Goal: find the thickness of a film with (11-20) faces at which ZnCdO2 (R3m) has a band gap of 0.79 eV (±0.02 eV). All runs used PBEsol in SIESTA. Runs are only available at 5, 6.7, 8.4 and 10.1 Å.

The first run, at 8.4 Å, gives 0.87 eV. That is too high, and one run doesn't tell which way to go, so I tried 6.7 Å: 1.04 eV.

The step went the wrong way. At 10.1 Å, on the other side, I get 0.78 eV. That meets the target of 0.79 eV within the tolerance, so no further runs are needed.